This search looked among 12 films with (001) faces that contain oxygen for one with an electron affinity of 3.4 eV, within 0.1 eV. Candidates were calculated one after another using PBE in SIESTA. Before these calculations, all structures were relaxed with PBEsol.

The band gap of each candidate was known from earlier calculations and is listed below.

| candidate | crystal structure | film | band gap (eV) |
|---|---|---|---|
| TaNO(001) | C2/m | 12.8 Å | 1.65 |
| ZnSnO3(001) | C2/m | 22.6 Å | 1.70 |
| BaLa2ZrO6(001) | P2_1/c | 6.0 Å | 3.01 |
| HfTiO4(001) | P2_1 | 5.1 Å | 2.87 |
| BiVO4(001) | I4_1/a | 5.8 Å | 2.62 |
| AlGaO3(001) | C2/m | 22.2 Å | 1.95 |
| LaScO3(001) | Pnma | 8.5 Å | 3.55 |
| NaVO3(001) | C2/c | 11.1 Å | 3.00 |
| WPbO4(001) | I4_1/a | 11.9 Å | 2.93 |
| ScTaO4(001) | C2/m | 19.5 Å | 3.41 |
| Zn3W3S4O8(001) | – | 7 Å, S at the surface | 1.89 |
| La2CdSnO6(001) | P2_1/c | 9.0 Å | 2.02 |

Earlier results for films with (001) faces that contain oxygen showed that those with a larger band gap mostly had a smaller electron affinity. This guided the choice of candidates.

1. The first calculation, for HfTiO4(001), gave an electron affinity of 1.7 eV.
2. The value fell short of the target, so the search moved to a smaller band gap, taking La2CdSnO6(001) (2.02 eV). It gave 3.4 eV.

This crystal satisfied the target within the tolerance, and no further candidates were checked.